# Biaxial strain in the (0001) plane required for a target band gap in ScGa2InO6 (R3)

The task is to find the biaxial strain in the (0001) plane at which the band gap of ScGa2InO6 (R3) reaches 2.977 eV, within 0.020 eV. This is determined by calculations with r2SCAN in VASP 6.6.1. Geometry relaxation had been carried out with PBE and was not repeated here. Settings other than 0, +0.8, +1.6 and +2.4 % cannot be run.

At +2.4 %, the calculated value is 2.862 eV.

Because the first run was made at an end setting and gave a value below the target, the search can continue on one side only. The next run uses +1.6 % and gives 2.974 eV.

The deviation from the target is within the tolerance, which ends the search.